Pressure needed for a chosen density in MgNi3C (Pm-3m)

The density of MgNi3C (Pm-3m) should come to 6.56 g/cm³, within 0.02 g/cm³. I search over the pressure, with PET-OMAD-S in UPET. I have no settings other than 0, 3, 6 and 12 GPa to work with.

The first run, at 12 GPa, gives 6.96 g/cm³. Current result: too high. Because pressure raises the density, the next setting is 3 GPa. It gives 6.68 g/cm³. The last two points, joined by a straight line, put the target near -0.9 GPa. Closest available: 0 GPa. It gives 6.57 g/cm³. That is within the tolerance, so I stop here.